## Searching among films that contain tin for a chosen surface energy

The question here is which of 15 films that contain tin has a surface energy of 0.26 J/m², within 0.06 J/m². The surface energy is calculated with PBE in the unnamed code, one candidate at a time. For each candidate the mean nearest-neighbour distance is already known from earlier calculations. These values are collected below.

| candidate | crystal structure | film | mean nearest-neighbour distance (Å) |
|---|---|---|---|
| SnPbSe2(11-20) | R-3m | 17.3 Å | 2.853 |
| Si4Ge2SnC3(11-20) | R3m | 3.5 Å | 1.984 |
| VSn2(010) | Fddd | 9.5 Å | 2.653 |
| AuSn(10-10) | NiAs type | 7.6 Å | 2.830 |
| Sn3Bi2(0001) | P-3m1 | 7.0 Å | 3.139 |
| Mg2SnO4(100) | Pbam | 13.0 Å | 2.016 |
| TaSi2SnC2(11-20) | P3m1 | 4.7 Å | 2.003 |
| SnPbSeS(11-20) | R3m | 10.7 Å | 2.697 |
| LaGeSn(100) | I-4m2 | 4.3 Å | 2.849 |
| Au9HgSn2(100) | C2 | 8.8 Å | 2.803 |
| Rb2SnO2(100) | P2_12_12_1 | 11.8 Å | 2.375 |
| Sn2SeS(11-20) | R-3m | 6.3 Å | 2.809 |
| SnC(11-20) | P3m1 | 7.2 Å | 1.906 |
| Sr2TiSnO6(100) | I4/m | 8.5 Å | 2.053 |
| GeSn4C3(11-20) | P3m1 | 5.6 Å | 2.097 |

For films that contain tin, a larger mean nearest-neighbour distance mostly goes with a lower surface energy, as earlier results show. We use this to choose among the candidates.

1. For Sr2TiSnO6(100), the first candidate, the result is 0.95 J/m².
2. Since the result is too high, we move to SnPbSeS(11-20), whose mean nearest-neighbour distance of 2.697 Å is larger. Its result is 0.29 J/m².

This crystal is the one we were looking for, found after two runs.